### Tuning the minimum direct gap of SiO2 (P6_222) by strain along [1-100] under uniaxial stress

At which strain along [1-100] under uniaxial stress does the minimum direct gap of SiO2 (P6_222) come to 5.824 eV, within 0.006 eV? The question is addressed by calculations with PBE, carried out in SIESTA 5.4.2. The geometries come from an earlier relaxation with PBEsol. Runs can be carried out at -4.5, -3, -1.5 and 0 %, and at no other settings.

The first run, at 0 %, gives 5.850 eV. Because the opening run at the extreme end of the range already produced a value above the target, the search could move in one direction only. At -1.5 % the result was 5.827 eV. That value is acceptable, and the search is complete.